Screening crystals of three elements for a specified elastic constant C44

Sought: one of 11 crystals of three elements with an elastic constant C44 of 16.7 GPa, within 2.0 GPa. Candidates are calculated one at a time with r2SCAN+D3(BJ) in GPAW 26.7.0. Values of the volume per atom, taken from earlier calculations, are listed for all candidates.

| candidate | volume per atom (Å³) |
|---|---|
| Cd2AgAu (Heusler) | 18.319 |
| LiZnP (half-Heusler) | 15.115 |
| HfSnS4 (P3m1) | 22.758 |
| Ga2TeSe (P3m1) | 27.396 |
| SnSeS (P3m1) | 24.497 |
| LaAlTe3 (P3m1) | 35.898 |
| NaSnP (P6_3mc) | 24.892 |
| LiZnAs (half-Heusler) | 16.779 |
| CsPbBr3 (cubic perovskite) | 40.959 |
| LiInTe2 (I-42d) | 32.493 |
| Zn2SeS (P-4m2) | 20.653 |

Among crystals of three elements, those with a larger volume per atom have mostly had a lower elastic constant C44 in earlier results, and the search uses this.

1. The first candidate is Zn2SeS, with an elastic constant C44 of 46.6 GPa.
2. The value lies above the target, so LiInTe2 is chosen for its larger volume per atom, 32.493 Å³. It yields 17.5 GPa.

The result is within the tolerance. This crystal is the one sought, found after two runs.